To find a density of states near the Fermi level of 0.401 states/eV per atom within 0.030 states/eV per atom among 16 crystals that contain tantalum, candidates are calculated one at a time with WC in GPAW.

The table lists the volume per atom of each candidate from previous calculations.

| candidate | volume per atom (Å³) |
|---|---|
| TaWMo2C4 (P-6m2) | 12.10 |
| TaGe (zinc blende) | 24.31 |
| TaSn (zinc blende) | 30.33 |
| TaMnN2 (P-6m2) | 9.65 |
| TaAl5 (R32) | 16.08 |
| Ta2CrSi6 (C222) | 13.65 |
| Zr2TiTaN2 (Amm2) | 14.17 |
| Ta3Sn (Cu3Au type) | 18.33 |
| TaNi2 (I4/mmm) | 12.86 |
| TaVW2 (Pmmm) | 15.56 |
| Ta2VC3 (P-3m1) | 10.34 |
| Ta2WCN2 (P-6m2) | 10.67 |
| TaNbC2 (P-6m2) | 11.36 |
| TaAl2Pt (I4/mmm) | 15.61 |
| TiTaW2 (Pmmm) | 16.15 |
| TaNbW2 (Pmmm) | 16.55 |

Previous results for crystals that contain tantalum link a larger volume per atom mostly to a higher density of states near the Fermi level, and the choice is based on this.

The search begins with Zr2TiTaN2, with a density of states near the Fermi level of 0.436 states/eV per atom. This is too high, so a crystal with a smaller volume per atom follows: Ta2CrSi6 (13.65 Å³), which gives 0.400 states/eV per atom. This crystal matches the target of 0.401 states/eV per atom within tolerance and is the one sought, found after two runs.